Which of 10 crystals of space group I4/mcm has a volume per atom within 0.90 Å³ of 22.02 Å³? Candidates are calculated one by one with PBE in VASP.

Each candidate's mean atomic mass is known beforehand and is given in the table below.

```json
[
  {"candidate": "InHgSe2", "mean atomic mass (u)": 118.34},
  {"candidate": "Si", "mean atomic mass (u)": 28.09},
  {"candidate": "LuHfO2", "mean atomic mass (u)": 96.36},
  {"candidate": "LiAuS2", "mean atomic mass (u)": 67.01},
  {"candidate": "GaBiSe3", "mean atomic mass (u)": 103.12},
  {"candidate": "InTe", "mean atomic mass (u)": 121.21},
  {"candidate": "Zn2O", "mean atomic mass (u)": 48.92},
  {"candidate": "Ho2O", "mean atomic mass (u)": 115.29},
  {"candidate": "Si2C", "mean atomic mass (u)": 22.73},
  {"candidate": "YMg2CdSe", "mean atomic mass (u)": 65.78}
]
```

To steer the search, the trend from earlier results for crystals of space group I4/mcm is used. Where the mean atomic mass is higher, the volume per atom is mostly larger as well.

The search starts with Ho2O, which gives 18.01 Å³.

To bring the value up, InTe is calculated next, with a higher mean atomic mass of 121.21 u. It yields 33.63 Å³.

Since the value is above the target, a crystal with a lower mean atomic mass is chosen next. This is InHgSe2 (118.34 u), which gives 27.21 Å³.

The search ends without a match. Judging from the results so far and the rule guiding the search, the wanted crystal should have a mean atomic mass between 115.29 u and 118.34 u, but none of the remaining candidates falls in that range. The closest result was that of Ho2O, at 18.01 Å³.